Using HSE06 in VASP, the ionisation energy was calculated for one candidate at a time, to find which of 13 films with (100) faces reaches 3.222 eV, within 0.100 eV. Structures were relaxed with PBE first, and the properties were then calculated on those fixed structures with a different method.

The band gap of each candidate is known from earlier calculations and listed below.

```
candidate      crystal structure              film  band gap (eV)
GaAlAs2(100)              Pmn2_1             8.1 Å           2.23
TaNbO5(100)               Pmn2_1             9.6 Å           3.51
K2PdAs2(100)                Cmcm            13.2 Å           1.06
Al3SbAs2(100)              I-4m2             8.3 Å           1.49
SiGe(100)                   Pnma   9.8 Å, H-capped           1.38
Al4GaP5(100)               I-4m2             5.8 Å           1.09
Sn2SeS(100)               Pmn2_1             4.1 Å           1.46
Zn3Te2S(100)               I-4m2             6.3 Å           2.30
SiSn(100)                   Pmma  10.5 Å, H-capped           1.46
Si3Ge2Sn(100)               Imm2   8.1 Å, H-capped           1.57
SiGeO4(100)                 P2_1            13.2 Å           2.71
GeO2(100)                 rutile             4.5 Å           4.10
Al5AsP4(100)                 I-4             4.4 Å           1.43
```

Earlier data on films with (100) faces point the way here. Those with a larger band gap mostly show a higher ionisation energy. Starting with Al3SbAs2(100), the calculated ionisation energy is 5.438 eV. Above the target, so the search turns to a smaller band gap. For Al4GaP5(100), with a band gap of 1.09 eV, the result is 6.031 eV. Contrary to the rule of thumb, Al4GaP5(100) took the value further from the target. The band gap is evidently not the only factor, so the search carries on. Since the value is too high, the next candidate should have a smaller band gap. That is K2PdAs2(100), at 1.06 eV, and it yields 3.214 eV. The search is finished: this is the crystal that was sought, found after three runs.